For InBO3 (R-3c), we look for the biaxial strain in the (10-10) plane at which the minimum direct gap equals 4.326 eV to within 0.010 eV. Each run uses r2SCAN in GPAW. We can run the calculation at -4.5, -3, -1.5 and 0 %, but not at any other setting.

We start at 0 % and obtain 4.025 eV. Run one was made at the edge of the available settings. Its value was too low, which leaves settings on one side only. Setting -3 % comes next and gives 4.258 eV.

From the last two runs, a linear estimate gives -3.9 %. At -4.5 %, the closest available setting, the result is 4.325 eV. That meets the target of 4.326 eV within the tolerance. The search ends after three runs.